The question was which of 15 crystals of space group P-43m had a minimum optical phonon frequency of 142 cm⁻¹, within 7 cm⁻¹. We calculated the minimum optical phonon frequency one candidate at a time, with PBEsol in VASP. Earlier calculations had already given us the mean nearest-neighbour distance of all the candidates. They are listed here.

| candidate | mean nearest-neighbour distance (Å) |
|---|---|
| B4PN3 | 1.660 |
| SrLiIn3P4 | 2.562 |
| SiGe3C4 | 1.928 |
| Rb4ZrSe4 | 2.944 |
| Sc3GaN4 | 2.031 |
| In3BSb4 | 2.524 |
| Ga4AsP3 | 2.372 |
| Zn4Te3Se | 2.535 |
| Na3CaYS4 | 2.679 |
| Tl4SnS4 | 2.747 |
| MgMn3Te4 | 2.721 |
| Al4P3N | 2.121 |
| NbCu3S4 | 2.316 |
| Ti4PdPt3Si4 | 2.519 |
| Mg4VN4 | 2.044 |

Earlier work on crystals of space group P-43m had shown that a larger mean nearest-neighbour distance mostly meant a lower minimum optical phonon frequency, so we chose accordingly.

The first candidate was Zn4Te3Se, and its minimum optical phonon frequency came out as 53 cm⁻¹. To bring the value up, the next pick had a smaller mean nearest-neighbour distance. It was NbCu3S4, whose mean nearest-neighbour distance was 2.316 Å, and the result was 92 cm⁻¹. We drew a straight line through the last two points, which hit the target at a mean nearest-neighbour distance of about 2.035 Å. The closest remaining candidate was Sc3GaN4 (2.031 Å), and it came out at 202 cm⁻¹. A straight line through the last two results put the target at a mean nearest-neighbour distance of about 2.186 Å. Of the crystals left, Al4P3N came nearest, with 2.121 Å, and it gave 145 cm⁻¹. So this crystal was the one, and the search ended.